Which of these 11 crystals that contain selenium has an effective hole mass of 0.484 mₑ, within 0.060 mₑ? The effective hole mass is calculated for one candidate at a time with PBE in VASP 6.6.1. Earlier calculations give the band gap for each candidate:

```
candidate        structure  band gap (eV)
K2Se5           P2_12_12_1          1.001
GaHgTeSe                C2          0.954
MgSn2Pb2Te2Se3          Cm          0.420
Mg3ZnHg2Se6           P3m1          0.448
Cs2Se5          P2_12_12_1          1.100
Mg2Pb4SeS5            P3m1          1.320
TiSiSe4                 P2          0.527
SrLi4Se2Br2         P4/mmm          2.698
MgCd5Te5Se              Cm          0.811
Na2BiSbSeS3           Imm2          0.361
Zn4HgTeSe4            Imm2          0.366
```

Earlier results for crystals that contain selenium show that those with a larger band gap mostly have a larger effective hole mass. We use this to choose the next candidate. For Cs2Se5, the first candidate, the calculation gives 2.066 mₑ. The result is too high. We move to Na2BiSbSeS3, whose band gap is smaller at 0.361 eV, and get 0.089 mₑ. The linear estimate is a band gap of about 0.509 eV. TiSiSe4, whose band gap is 0.527 eV, comes nearest and gives 0.797 mₑ. By a linear estimate, the target needs a band gap of about 0.454 eV. Among the remaining crystals, Mg3ZnHg2Se6 is closest at 0.448 eV. Its result is 0.257 mₑ. The window for the band gap is 0.448 eV to 0.527 eV, based on the results so far and the rule guiding the search. Checked against the untried candidates, it comes up empty. The nearest value we found was 0.257 mₑ, for Mg3ZnHg2Se6. The search ends without a match.